Take WMoO6 (P2_1). Which strain along [010] under uniaxial stress gives it a minimum direct gap of 1.332 eV, to within 0.002 eV? We'll find out by running PBEsol in Quantum ESPRESSO 7.5. The choices are -3, 0, +1.5 and +3 %. Those are the only settings we can run.

At +3 %, the result is 1.276 eV. That's our starting point. Too low at the extreme setting. So we can drop that end and look only the other way. 0 % is next. The result is 1.336 eV. Between 0 % and +3 % the value crosses the target. So +1.5 % is next. It comes out at 1.327 eV. 0 % and +1.5 % are neighbours. The target of 1.332 eV lies between their results. Neither result is within the tolerance, though. The closest is 0 %, with 1.336 eV. A straight line between the two reaches 1.332 eV at about +0.7 %.